Finding the biaxial strain in the (10-10) plane at which CuPtSeO (R3m) reaches a target Fermi velocity

I looked for the biaxial strain in the (10-10) plane that brings the Fermi velocity of CuPtSeO (R3m) to 4.094 ×10⁵ m/s, within 0.004 ×10⁵ m/s, using AM05 in SIESTA 5.4.2 and trying one setting after another. The geometries come from an earlier relaxation with PBEsol, not from these calculations. Bear in mind that the calculations can be set up at -1.5, -1, -0.5 and 0 % and at no other settings.

My starting point was 0 %, and the result there was 4.002 ×10⁵ m/s. Because the run at the end of the range already gave too low a value, the remaining candidates all lay on one side of it. Of those, -0.5 % was next, and it gave 4.030 ×10⁵ m/s.

On a straight line through the previous two points the target falls at about -1.64 %. Taking the nearest setting, -1.5 %, gave 4.091 ×10⁵ m/s. Since this lies within the tolerance, the search was complete after three runs.

Here are all the runs I just described, in the order I made them:

\begin{tabular}{lr}
\hline
strain (\%) & mean Fermi velocity (×10⁵ m/s) \\
\hline
0 & 4.002 \\
-0.5 & 4.030 \\
-1.5 & 4.091 \\
\hline
\end{tabular}